**Finding the pressure that gives GeO2 (rutile) a desired minimum direct gap**

The question here is at which pressure the minimum direct gap of GeO2 (rutile) reaches 1.98 eV, within 0.02 eV. Calculations with LDA in Quantum ESPRESSO are used to answer it. Calculations are available only at the following settings: 0, 2, 4 and 8 GPa.

Starting at 0 GPa, the result is 1.88 eV. The opening run was placed at the edge of the range of settings. Its result fell short of the target, which leaves only the settings on one side to explore. Moving to 4 GPa gives 2.08 eV. Drawing a straight line through the two most recent results, the target lies at roughly 2.0 GPa. At the nearest setting, 2 GPa, the result is 1.98 eV. With that, the target is met within the tolerance, and the search ends.